Find the strain along [111] under uniaxial stress that brings the density of ZnSe (zinc blende) to 5.253 g/cm³ within 0.005 g/cm³. Calculations use r2SCAN in VASP. The runs are restricted to -2, -1, 0, +1 and +2 %, and no other settings are available.

We start at 0 % and obtain 5.277 g/cm³. So far the result is too high, and stretching a crystal usually lowers its density. This points to +2 %, where we obtain 5.223 g/cm³. A straight line through the last two runs reaches the target at about +0.9 %. The nearest available setting is +1 %, which gives 5.251 g/cm³. This falls within the tolerance, which ends the search.